# The volume per atom of Sn (I4_1/amd) as a function of strain along [100] under uniaxial stress

We want to find the strain along [100] under uniaxial stress at which Sn (I4_1/amd) has a volume per atom of 28.326 Å³, to within 0.010 Å³. The calculations use PET-OMat-S in UPET. In this set of calculations, runs are possible at -3.6, -2.4, -1.2 and 0 % and nowhere in between.

Our first calculation is at 0 %, and it gives 28.467 Å³. So far the result is too high. We know that stretching a crystal usually gives it more volume. That points us to -1.2 %, and this run gives 28.426 Å³. From a linear estimate, the target should lie near -4.1 %. The closest setting available is -3.6 %, giving 28.196 Å³. A straight line through the last two runs reaches the target at about -2.2 %. The nearest available setting is -2.4 %, and it gives 28.332 Å³. That is within the tolerance, so the search ends here after four runs.